Among 15 crystals that contain palladium, which one has a basal-plane product of resistivity and mean free path equal to 6.669 ×10⁻¹⁶ Ω m², to within 0.100 ×10⁻¹⁶ Ω m²? We answer this by calculating the basal-plane product of resistivity and mean free path of candidates in turn, using PBE in VASP. Earlier calculations have provided the Fermi velocity for every candidate. These are collected in the following table.

| candidate | mean Fermi velocity (×10⁵ m/s) |
|---|---|
| CoNi2Pd (R3m) | 2.75 |
| FePd (R-3m) | 3.69 |
| NiPd (P-3m1) | 1.96 |
| FePd (P4/mmm) | 4.63 |
| Ni2PdPt (I4/mmm) | 2.55 |
| Co2PdPt (I4/mmm) | 2.99 |
| Co2NiPd (P-6m2) | 2.99 |
| PdSb (NiAs type) | 7.59 |
| Co3Pd (P-6m2) | 2.88 |
| NiPd (NiAs type) | 2.17 |
| CoPdPt (P3m1) | 3.67 |
| Ni2PdPt (R-3m) | 2.86 |
| Fe2PdPt (P4/mmm) | 4.58 |
| FePdRh2 (P4mm) | 2.75 |
| PdPt (P-3m1) | 2.72 |

Among crystals that contain palladium, a higher Fermi velocity has mostly gone with a larger basal-plane product of resistivity and mean free path in earlier results, and this guides which candidate to try. The first candidate is CoPdPt, whose basal-plane product of resistivity and mean free path comes out at 5.370 ×10⁻¹⁶ Ω m². Too low, so a higher Fermi velocity is wanted. We take FePd (P4/mmm) (4.63 ×10⁵ m/s), which yields 7.604 ×10⁻¹⁶ Ω m². A linear estimate from the last two results points to a Fermi velocity of roughly 4.23 ×10⁵ m/s. Among those not yet tried, Fe2PdPt lies nearest with 4.58 ×10⁵ m/s, and we obtain 7.226 ×10⁻¹⁶ Ω m². The result is above the target. The next candidate should have a lower Fermi velocity, and FePd (R-3m), at 3.69 ×10⁵ m/s, gives 6.680 ×10⁻¹⁶ Ω m². This is the crystal that meets the target of 6.669 ×10⁻¹⁶ Ω m², and we stop after four runs.